### Finding the strain along [0001] under uniaxial stress at which WMoN2 (P-3m1) reaches a target transverse strain

Which strain along [0001] under uniaxial stress gives WMoN2 (P-3m1) a transverse strain of -0.270 %, within 0.030 %? Runs with PBEsol in VASP 6.6.1 are carried out until this is settled. Calculations can be carried out only at the following settings: -1, -0.5, +0.5 and +1 %.

The run at +0.5 % serves as a starting point and gives -0.141 %. The value obtained so far is too high. Since a crystal that is stretched in one direction usually shrinks across it, the next run uses +1 %, which gives -0.280 %. Since this is within the tolerance, the search is complete.